Using VASP 6.6.1 with HSE06, we searched for the pressure that brought the band gap of Te (P3_121) to 0.583 eV, within a tolerance of 0.020 eV. Only the settings 0, 0.5, 1, 1.5 and 2 GPa were available for the calculations.

At 2 GPa, the initial run resulted in 0.507 eV. With the first result too low at an end of the available range, all remaining candidates lay on a single side. 1 GPa was tried next and gave 0.673 eV. A linear estimate based on the last two runs gave about 1.54 GPa, and the next calculation was made at the nearest setting, 1.5 GPa. It gave 0.581 eV. The result was accordingly accepted as matching the target of 0.583 eV, and the search was stopped.

For reference, the complete set of runs is tabulated below in the order of execution.

| pressure (GPa) | band gap (eV) |
|---|---|
| 2 | 0.507 |
| 1 | 0.673 |
| 1.5 | 0.581 |